We ask what biaxial strain in the (001) plane brings the density of Zn2SnO4 (Pbam) to 6.509 g/cm³, allowing a deviation of 0.006 g/cm³. The answer is sought through calculations with rigid-ion Morse in LAMMPS. At our disposal are runs at the settings -0.5, 0, +0.5 and +1 % and at no others, and it is within this set that the answer has to be found.

At 0 %, the starting point, the result is 6.548 g/cm³. It is known that stretching a crystal usually lowers its density. With the current value too high, this fixes the side on which the search must continue, and the run with +0.5 % returned 6.508 g/cm³. This lies within the tolerance, and the search ends here. The setting that gives exactly 6.509 g/cm³ lies, by interpolation between the runs, at about +0.487 %.